I looked among 12 crystals that contain tin for a volume per atom of 14.06 Å³, within 0.60 Å³. The volume per atom was calculated for one candidate after another, with PBEsol in VASP. Below, each candidate is listed with its known mean atomic mass.

```
candidate     structure  mean atomic mass (u)
Sn2Sb2Te4Se          Cm                 118.9
NiAg4PdSn2           Pm                 104.3
GeSn2O3           P-6m2                  59.7
Zn3Pt3Sn2         P-6m2                 127.3
Na2SnBi5         I4/mmm                 151.2
Sn3TeSeS           I4mm                  99.1
CdCuSn2O6            R3                  50.9
Cd4SnSe3S2         R-3m                  86.9
Ca2Sn2Te3Se3         Cm                  93.7
Co3Sn2IN            R3m                  79.3
SnPbSO2          P4/mmm                  78.0
SmCuSn           P6_3mc                 110.9
```

I relied on a trend seen in earlier results for crystals that contain tin: where the mean atomic mass is higher, the volume per atom is mostly larger as well.

For the first candidate, NiAg4PdSn2, the volume per atom is 16.66 Å³. Too high, so I looked for a lower mean atomic mass and took Ca2Sn2Te3Se3 (93.7 u). The result is 29.60 Å³. Against the rule of thumb, Ca2Sn2Te3Se3 took the result further from the target. The mean atomic mass alone does not decide the outcome, and the search goes on. Since the result is too high, the next candidate has a lower mean atomic mass. I chose CdCuSn2O6 (50.9 u), which gives 12.09 Å³. The linear estimate from the last two results is a mean atomic mass of about 55.7 u. Among the remaining crystals, GeSn2O3 with 59.7 u is nearest, and its result is 14.38 Å³. I therefore take this crystal as the answer to the search, after four runs in total.